Screening crystals that contain oxygen for a target volume per atom

Out of 11 crystals that contain oxygen, I want one whose volume per atom comes to 12.06 Å³ within 0.40 Å³. The calculations use PET-MAD-S 1.6 in UPET, and I do them for one candidate at a time. The mean atomic mass is already known for every candidate and is listed below.

| candidate | mean atomic mass (u) |
|---|---|
| ZrTiO4 (C2/m) | 34 |
| BaO (rock salt) | 77 |
| TeSO6 (R-3) | 32 |
| GeO2 (P6_3/mmc) | 35 |
| ZrHfTi2O8 (P2) | 41 |
| WMoO6 (Fm-3m) | 47 |
| MoS2O9 (P4/mmm) | 25 |
| BiSbO4 (Cmcm) | 66 |
| RhWS2O2 (Cmmm) | 64 |
| Ba2HfTiO6 (Fm-3m) | 60 |
| Sc2O3 (Ia-3) | 28 |

I picked the candidate using earlier results for crystals that contain oxygen, where the volume per atom is mostly larger when the mean atomic mass is higher. First run: GeO2, giving 20.62 Å³. That is too high, so the next candidate should have a lower mean atomic mass. I chose MoS2O9, whose mean atomic mass is 25 u. It gives 11.08 Å³. A straight line through the last two points gives a target mean atomic mass of roughly 26 u. Among those left, Sc2O3 is closest at 28 u, and its result is 11.88 Å³. That matches the target of 12.06 Å³, and the search ends after three runs.